Search for a target shear modulus among crystals of space group R-3m

Which of 9 crystals of space group R-3m has a shear modulus of 40.26 GPa, within 3.00 GPa? To answer this, the shear modulus is calculated for one candidate at a time with r2SCAN in the unnamed plane-wave code. Each candidate's volume per atom, from earlier calculations, appears in the table below.

| candidate | volume per atom (Å³) |
|---|---|
| SrNiF6 | 12.07 |
| AlGaCu2O4 | 10.39 |
| Ge2SeS3 | 20.48 |
| NaAsSe2 | 23.05 |
| KCrS2 | 20.42 |
| Mg2Ni3B | 11.50 |
| SrNiCl6 | 24.36 |
| CsCd4P3 | 26.32 |
| SrNiBr6 | 30.48 |

For crystals of space group R-3m, earlier results indicate that the shear modulus is mostly lower where the volume per atom is larger. This trend guides the choice. For the first candidate, Ge2SeS3, the shear modulus comes out as 34.60 GPa. A smaller volume per atom is needed after this low result, and KCrS2, at 20.42 Å³, is calculated next, giving 39.29 GPa. Since its value falls within the tolerance, this crystal is the one sought.